Task: among 9 crystals that contain manganese, find one with a Fermi velocity of 3.64 ×10⁵ m/s ± 0.06 ×10⁵ m/s. Each candidate is calculated separately with PW91 in SIESTA. Structures were relaxed beforehand with PBEsol.

The candidates and their known mean atomic mass:

| candidate | structure | mean atomic mass (u) |
|---|---|---|
| MnCrC2 | Amm2 | 32.7 |
| VMnC2 | Amm2 | 32.5 |
| MnRh | CsCl type | 78.9 |
| MnFeCoNi | Pmmm | 57.1 |
| MnRh2Ge | Heusler | 83.3 |
| TaMnC2 | Amm2 | 65.0 |
| NbMnC2 | Amm2 | 43.0 |
| MnPdTe2 | P-3m1 | 104.1 |
| MnFe3 | P2/m | 55.6 |

In earlier results for crystals that contain manganese, mean atomic masses and Fermi velocities mostly rise together: a higher mean atomic mass, a higher Fermi velocity. The selection follows this trend.

We start with MnPdTe2 and obtain 6.04 ×10⁵ m/s. Above the target. Next is NbMnC2, whose mean atomic mass is lower at 43.0 u, with a result of 3.66 ×10⁵ m/s. This is the crystal that was looked for. Total: two runs.